Runs with PBEsol in VASP 6.6.1 were made to find the strain along [11-20] under uniaxial stress at which Zr10AlSnPb6 (P-31m) had a mean nearest-neighbour distance of 2.9063 Å, within 0.0006 Å. Runs were possible only at the following settings: 0, +0.75, +1.5 and +2.25 %.

Starting at 0 %, the calculated value was 2.9020 Å. The current value was too low, and stretching a crystal usually moves its atoms apart. Accordingly, +1.5 % was chosen as the next setting. Its run gave 2.9081 Å.

From the last two runs, a linear estimate placed the target near +1.06 %. The nearest available setting, +0.75 %, gave 2.9049 Å. The workflow stopped without success. Neither +0.75 % nor +1.5 %, adjacent among the available settings, gave a result within the tolerance, although the target of 2.9063 Å lay between them. +0.75 % was the closer, giving 2.9049 Å. A linear estimate put the matching setting at about +1.08 %.